**Screening crystals that contain germanium for a given minimum direct gap**

The aim is to find which of 12 crystals that contain germanium has a minimum direct gap of 0.600 eV, within 0.060 eV. The minimum direct gap is calculated for one candidate at a time with rev-vdW-DF2 in VASP 6.6.1. From earlier calculations, the mean nearest-neighbour distance of each candidate is known. The values are given in the following table.

| candidate | structure | mean nearest-neighbour distance (Å) |
|---|---|---|
| GeSnC2 | P-6m2 | 1.9862 |
| Ge3PbSe2S2 | Imm2 | 2.6227 |
| GeSb2Te3Se | Cm | 2.9038 |
| GeBi2As2I2 | R-3m | 2.9877 |
| GeSnO2 | Pma2 | 1.9937 |
| Ge8Te2Se5S | Pm | 2.5848 |
| Ge3SnSe4 | P2_1/m | 2.6678 |
| GeBiSbTe4 | R3m | 3.0063 |
| Ge3SnSe2S2 | Pm | 2.5085 |
| Ge3SnS4 | Pm | 2.4814 |
| Zn2GeSe3 | P3m1 | 2.5033 |
| MgGe3O4 | Amm2 | 1.9908 |

The choice was guided by earlier results for crystals that contain germanium, in which a larger mean nearest-neighbour distance mostly comes with a smaller minimum direct gap. GeSnO2 is calculated first. Its minimum direct gap is 2.223 eV. The result is too high, so a crystal with a larger mean nearest-neighbour distance is chosen next: GeSb2Te3Se, with 2.9038 Å. It gives 0.206 eV. From the last two results, a linear estimate gives roughly 2.7260 Å for the mean nearest-neighbour distance. The candidate left that comes nearest is Ge3SnSe4 (2.6678 Å). It gives 0.637 eV. This crystal is therefore the one that was looked for.